Searching among crystals that contain manganese for a chosen mean nearest-neighbour distance

Which of 11 crystals that contain manganese reaches a mean nearest-neighbour distance of 2.59 Å, within 0.04 Å? We compute candidates one by one using PBE in SIESTA.

We already have the mean atomic mass of each candidate, listed here:

```
candidate   structure  mean atomic mass (u)
Ba2MnFeO6      P4/mmm                 48.14
TaNbMnCr3         R3m                 80.80
BaMnSb2        I4/mmm                108.95
Mn3IrO          P-4m2                 74.61
MnCoRuSi        F-43m                 60.76
LiMnPO4           I-4                 22.41
MnCr2S4        spinel                 41.02
CsMnI3       P6_3/mmc                113.71
MgMn2B2          Cmmm                 31.16
Sr3HfMn2O9     P4/mmm                 46.35
MnFeNi           P3m1                 56.49
```

Earlier results for crystals that contain manganese show that those with a higher mean atomic mass mostly have a larger mean nearest-neighbour distance. This guides the choice of candidates.

We start with BaMnSb2 and get 3.09 Å. The result lies above the target. Next is Mn3IrO, whose mean atomic mass is lower (74.61 u), and it yields 2.12 Å. The linear estimate from the last two results points to a mean atomic mass near 91.25 u. The closest remaining candidate is TaNbMnCr3, at 80.80 u. Result: 2.57 Å. That matches 2.59 Å, and the search ends with this crystal after three runs.